The question is at which pressure the maximum zone-centre phonon frequency without LO shift of Al (P6_3/mmc) reaches 352.78 cm⁻¹, within 2.00 cm⁻¹. I answer it with MEAM calculations in LAMMPS. Keep in mind that the setup allows 0, 1.5, 3 and 6 GPa and nothing else.

At 1.5 GPa, the first run comes out at 319.87 cm⁻¹.

That falls short of the target, but one run alone does not show which way to go. At 6 GPa I get 353.13 cm⁻¹. This meets the target 352.78 cm⁻¹ within the tolerance, so no further runs are needed.